Which of 14 crystals that contain strontium has a maximum zone-centre phonon frequency without LO shift of 241.6 cm⁻¹, within 20.0 cm⁻¹? To answer this, candidates are calculated one after another with PBEsol in VASP 6.6.1.

Values of bulk modulus from earlier calculations are collected for all candidates in the following table.

```
candidate	bulk modulus (GPa)
Sr2CaBi2 (P-3m1)	30.40
SrZrO2 (R3m)	75.65
Sr2NiCuP2 (P-6m2)	80.04
Sr2N (R-3m)	27.49
Sr2MgS3 (P-3m1)	59.54
SrCd3F8 (Pm-3m)	99.11
SrPd5 (P6/mmm)	129.66
SrSi2 (R-3m)	60.29
BaSrZrTiO6 (F-43m)	172.67
SrAg2Se2 (P-3m1)	57.06
SrMg (CsCl type)	21.13
SrF2 (fluorite)	73.67
CsSr2AsCl2 (P-6m2)	26.06
Sr2InSbO6 (P4/mmm)	142.83
```

Earlier results for crystals that contain strontium show that those with a higher bulk modulus mostly have a higher maximum zone-centre phonon frequency without LO shift. This was used to guide the choice of the next candidate. For the first candidate, SrMg, the result is 170.9 cm⁻¹. Because this is too low, we move to a higher bulk modulus and calculate Sr2CaBi2, whose bulk modulus is 30.40 GPa. This gives 134.1 cm⁻¹. Against the rule of thumb, Sr2CaBi2 gives a result further from the target. The bulk modulus alone therefore does not decide the outcome, and the search goes on. Since the value is too low, the next candidate is SrAg2Se2, with a higher bulk modulus of 57.06 GPa. Its result is 167.0 cm⁻¹. A straight line through the last two results suggests a bulk modulus near 117.51 GPa. Of those remaining, SrPd5 (129.66 GPa) is closest, and it gives 251.8 cm⁻¹. This crystal is therefore the one the search was looking for.